For Be4Te3Se (P-4m2), the pressure that gives a band gap of 1.692 eV, within 0.010 eV, is sought here with LDA (VWN) in FLEUR MaX-R8.1. All calculations start from structures relaxed with r2SCAN. Calculations can be carried out only at the following settings: 0, 2, 4 and 6 GPa.

At 0 GPa, the first run gives 1.817 eV. With the first run at the end of the available range and its result too high, all remaining candidates lie on one side. 2 GPa is tried next and gives 1.751 eV. Next, a linear estimate through the last two runs gives about 3.8 GPa, so the run is made at 4 GPa, the nearest available. It gives 1.687 eV. This is within the tolerance of the target, and the search ends.